I wanted to find the pressure at which YSe (rock salt) has a mean nearest-neighbour distance of 2.8728 Å (tolerance 0.0010 Å), so I ran GPAW with SCAN at several settings. Of all the settings, only 0, 0.5, 1 and 1.5 GPa are open to me for runs.

At 0.5 GPa, the first result was 2.8702 Å.

The value so far was too low. Since pressure usually brings the atoms closer together, I knew which side to go to, and the next run at 0 GPa gave 2.8758 Å. I ended without a setting that works. 0 GPa and 0.5 GPa are adjacent settings whose results bracket 2.8728 Å, yet both miss the tolerance. 0.5 GPa comes closest at 2.8702 Å, and interpolating linearly puts the target near 0.27 GPa.